Control of the lattice parameter a of InSb (zinc blende) by share of In replaced by Ga

We determine, with PBEsol in GPAW, the share of In replaced by Ga at which InSb (zinc blende) attains a lattice parameter a of 6.2666 Å to within 0.0200 Å. The accessible settings are restricted to 0, 25, 50, 75 and 100 %.

A first calculation at 100 % yields 6.1105 Å.

Since the first run used an end setting and fell short, the remaining candidates lie on one side only. The next run, at 75 %, gives 6.2129 Å.

The direction is right, the step too small. At 50 %, further on, the result is 6.3073 Å.

No available setting reaches the target of 6.2666 Å within tolerance. The results for the neighbours 50 % and 75 % lie on either side, with 50 % closest at 6.3073 Å. A straight line between them meets the target at about 61 %.

The following table collects all runs above, in order of execution.

```json
[
  {"share replaced (%)": 100, "a (Å)": 6.1105},
  {"share replaced (%)": 75, "a (Å)": 6.2129},
  {"share replaced (%)": 50, "a (Å)": 6.3073}
]
```